We search for the strain along [11-20] under uniaxial stress that sets the volume per atom of Al3Ga2P5 (R3m) to 20.54 Å³ within 0.02 Å³. Each run uses PET-MAD-S 1.6 in UPET. Calculations are available only at 0, +1.2, +2.4 and +3.6 %.

The initial setting is 0 %. It yields 20.41 Å³. The current result is too low. It is known that stretching a crystal usually gives it more volume. This points to +2.4 %, which yields 20.66 Å³. The last two runs define a straight line. This line meets the target at about +1.2 %. We use +1.2 %, the nearest available setting, and obtain 20.54 Å³. This agrees with the target within the tolerance, and the search ends.